**Finding the biaxial strain in its plane that gives CdH2O2 (single layer) the wanted maximum zone-centre phonon frequency without LO shift**

At what biaxial strain in its plane does the maximum zone-centre phonon frequency without LO shift of CdH2O2 (single layer) come to 3767.4 cm⁻¹, within 0.9 cm⁻¹? This is settled by calculations with VASP using PBEsol. Because runs can be performed only at -2, -1, 0, +1 and +2 %, the discussion that follows is confined to these settings.

The opening run is made at 0 % and returns 3771.2 cm⁻¹. The result exceeds the target, but one run alone does not reveal which way to move, so a further calculation at -2 % follows and gives 3780.0 cm⁻¹. A linear estimate based on the two latest runs gives roughly +0.9 %, and the calculation at the closest available setting, +1 %, returns 3766.8 cm⁻¹. This lies within the tolerance, and the search ended there.

The runs described above are collected in the following table in the order in which they were carried out.

```
strain (%)  max. phonon at Γ, no LO shift (cm⁻¹)
0                                         3771.2
-2                                        3780.0
1                                         3766.8
```